# Searching crystals of space group P4mm for a target elastic constant C44

Which of 15 crystals of space group P4mm has an elastic constant C44 of 64 GPa, within 3 GPa? We calculate the elastic constant C44 for one candidate at a time, with PET-OMat-S in UPET. For each candidate, earlier calculations provide the volume per atom. We list these values below.

| candidate | volume per atom (Å³) |
|---|---|
| Al3NiCuIr | 13.0 |
| TiTaNb2N4 | 10.7 |
| Al2CuIr | 14.1 |
| TiAlInCu | 16.4 |
| Pd3PtSi4 | 14.6 |
| Al3NiPtIr | 13.5 |
| Co2NiPt | 12.2 |
| TiCoAg2 | 15.8 |
| MnZnAlCu | 13.2 |
| RuMoSi3Ge | 13.9 |
| CoCu2Ag3 | 14.7 |
| MnNi3Pt4 | 13.7 |
| FeNiPtW | 13.7 |
| Au5Pd3 | 16.9 |
| Al3CoPtIr | 13.4 |

We draw on earlier results for crystals of space group P4mm. In these, a larger volume per atom mostly means a lower elastic constant C44. That steers the choice. TiCoAg2 goes first. It gives 51 GPa. Below the target. Next comes CoCu2Ag3, with a smaller volume per atom of 14.7 Å³. It gives 50 GPa. The rule of thumb fails for CoCu2Ag3. Its value moves the wrong way. The volume per atom explains only part of the trend. The search continues. We need a higher value, so we move to a smaller volume per atom. RuMoSi3Ge has 13.9 Å³ and gives 101 GPa. We draw a straight line through the last two points. It predicts the target near a volume per atom of 14.5 Å³. The closest remaining candidate is Pd3PtSi4 (14.6 Å³). Its result is 66 GPa. This is the crystal we are looking for, so the search ends.